Calculations with RPBE in VASP are used to locate the biaxial strain in the (0001) plane at which the band gap of GaAlN2 (P3m1) equals 2.711 eV to within 0.010 eV. Runs are available only at -2.4, -1.2, 0, +1.2 and +2.4 %.

The first run, at -1.2 %, gives 2.672 eV. The result is below the target. To learn the direction, a run at -2.4 % follows, which gives 2.707 eV. This is within the tolerance, and the search ends.